The aim here is to find the pressure at which Re3O4 (R-3m) attains a mean nearest-neighbour distance of 2.0284 Å, to within 0.0008 Å. The answer comes from calculations with MACE-MPA-0, run in MACE. Within this study, a crystal can be computed at 0, 3, 6 and 9 GPa only.

Starting at 6 GPa gives a value of 2.0303 Å. It is well established that pressure usually brings the atoms closer together. As the current result was too high, the setting 9 GPa was the sensible next choice, and it returned 2.0261 Å. The target of 2.0284 Å lies between the results for 6 GPa and 9 GPa, two settings that sit next to each other, and both fall outside the tolerance. The better of them is 6 GPa, with 2.0303 Å. Were a setting between them available, linear interpolation indicates it would lie near 7.4 GPa.